This section determines, by PBEsol calculations in the unnamed code, the pressure that brings the volume per atom of ZrC (rock salt) to 12.409 Å³ within 0.020 Å³. Calculations are available only at the following settings: 0, 2, 4 and 6 GPa.

A first calculation at 4 GPa returns 12.518 Å³.

The current result is too high, and pressure lowers the volume per atom. The search therefore moves to 6 GPa. Result: 12.420 Å³.

The result lies within the tolerance, so the search ends here.